This memo tracks a search through 11 crystals of space group P-6m2 for a Debye temperature of 503 K, within 20 K. Each candidate is run separately with PBEsol in the unnamed plane-wave code.

The mean nearest-neighbour distance for each candidate is already known from earlier calculations:

```
candidate,mean nearest-neighbour distance (Å)
InAg6Sn,2.91
ZrTaAlC,2.39
NiAg3,2.69
V2W3C5,2.14
CuIr3,2.65
Nb4SeS3,2.51
Fe7Ru,2.40
TiTaCN,2.18
ZrAlWC,2.35
SrCdGe,2.89
TiAlWC,2.27
```

Earlier work on crystals of space group P-6m2 gives a useful rule of thumb: larger mean nearest-neighbour distance, mostly lower Debye temperature. That is what steers the next pick.

We start with CuIr3. Its Debye temperature is 368 K. Since the value is too low, we try Fe7Ru, which has a smaller mean nearest-neighbour distance of 2.40 Å. Result: 679 K. A straight line through the last two results puts the target at a mean nearest-neighbour distance of about 2.54 Å. Of the crystals left, Nb4SeS3 comes nearest, at 2.51 Å, and it gives 492 K. That matches the target of 503 K, and the search ends with this crystal.